Setting the share of Cd replaced by Mg to hit a target band gap for CdS (zinc blende)

The band gap of CdS (zinc blende) should come to 2.8 eV, within 0.1 eV. I searched for the share of Cd replaced by Mg that does this, using PBEsol in the unnamed plane-wave code. The calculations can only be done at 0, 16.7, 66.7, 83.3 and 100 %, so those are the values to pick from.

At 0 %, the result was 1.0 eV. The first run used a setting at one end of the range, and its value was too low. So only settings on one side are left. Next I tried 66.7 %. It gives 2.4 eV. A straight line through the two latest results hits the target near 86 %. The nearest setting is 83.3 %, and there the result was 2.8 eV. This lies within the tolerance of the target. The search took three runs.